This experiment searches 12 films with (110) faces that contain ruthenium for a work function of 4.71 eV, allowing 0.02 eV either way. Each candidate is calculated separately with PBEsol, using the unnamed code.

The mean nearest-neighbour distance of each candidate is known from earlier calculations and is listed in the table below.

```
candidate          crystal structure                     film  mean nearest-neighbour distance (Å)
Ta2CoRu(110)                  P4/mmm                    6.4 Å                                2.594
TiAlRu2(110)                  P4/mmm                    6.4 Å                                2.550
RuOsB4(110)                     Pmm2                   12.2 Å                                1.909
V3PtRu2(110)                       –  13 Å, Pt at the surface                                2.546
CoNiRu2(110)                    Pmmm                    6.3 Å                                2.501
Ni5Pd3Ru2(110)                     –   9 Å, Ru at the surface                                2.529
Ti2FeRu(110)                       –   8 Å, Ru at the surface                                2.524
Ti4Al6Ni5Ru5(110)                  –  10 Å, Ti at the surface                                2.486
TiNbIrRu(110)                      –   9 Å, Ir at the surface                                2.614
CoRu(110)                     P4/mmm                   10.8 Å                                2.470
Al5CoRu4(110)                 P4/mmm                    4.2 Å                                2.495
Al6Rh5Ru5Ge4(110)                  –  10 Å, Ge at the surface                                2.550
```

The choice of candidates is guided by a trend seen in earlier results for films with (110) faces that contain ruthenium: where the mean nearest-neighbour distance is larger, the work function is mostly smaller.

The first run is for CoRu(110) and gives 5.02 eV. The result lies above the target, which points to a larger mean nearest-neighbour distance. The next candidate is TiNbIrRu(110), with 2.614 Å, and it gives 4.40 eV. The straight line through the two latest results reaches the target at a mean nearest-neighbour distance near 2.542 Å, so V3PtRu2(110), at 2.546 Å the nearest remaining choice, is calculated next. It gives 5.08 eV. From the last two points, a straight line suggests a mean nearest-neighbour distance of about 2.583 Å. Among those left, Ta2CoRu(110) is closest at 2.594 Å. Its result is 4.57 eV. The value is too low, so the search turns to a smaller mean nearest-neighbour distance: TiAlRu2(110), at 2.550 Å, gives 4.71 eV. The result matches the target of 4.71 eV within the tolerance, and this crystal is the one sought. The search ends after five runs.